To find out which biaxial strain in the (10-10) plane gives TaNbCN (P3m1) a density of 9.418 g/cm³, within 0.007 g/cm³, we carry out a series of PBEsol calculations in the unnamed code. Calculations are available only at the following settings: -3.6, -2.4, -1.2 and 0 %.

At 0 %, the first run gives 9.359 g/cm³.

With the result too low, we can rely on a simple physical fact: stretching a crystal usually lowers its density. The setting that this suggests next is −2.4 %, and it gives 9.454 g/cm³.

A straight line through the last two runs reaches the target at about −1.5 %. The nearest available setting is −1.2 %, which gives 9.413 g/cm³.

Since this agrees with 9.418 g/cm³ within the tolerance, the search is complete after three runs.